The question is which biaxial strain in the (001) plane brings the maximum atomic spin moment of InCo2Ni (I4/mmm) to 1.454 μB, within 0.007 μB. Each run uses rVV10 in VASP 6.6.1. Available settings for runs: -1.2, 0, +1.2 and +2.4 %, and none in between.

The first run, at 0 %, gives 1.440 μB. One run cannot tell which way raises the value. A run at +1.2 % gives 1.391 μB. Wrong direction. The next run, at -1.2 % on the other side, gives 1.473 μB. Neither -1.2 % nor 0 % gives a result within tolerance of the target, 1.454 μB, although the target lies between their results. The nearer one is 0 % (1.440 μB). By a straight line between the two, the target would be reached at about -0.5 %.

Every run described, listed in order:

```
strain (%)  max. spin moment of an atom (μB)
0                                      1.440
1.2                                    1.391
-1.2                                   1.473
```